Target: a Debye temperature of 364.5 K for Mg2Pb (antifluorite), within 10.0 K. Parameter: share of Pb replaced by Ge. Method: PBEsol in VASP 6.6.1. Only the settings 0, 25, 50, 75 and 100 % can be run.

A first calculation at 50 % yields 307.9 K.

The value lies below the target. To fix the direction, a further run at 75 % is made. It gives 364.4 K.

This meets the target of 364.5 K within the tolerance, and the search stops here.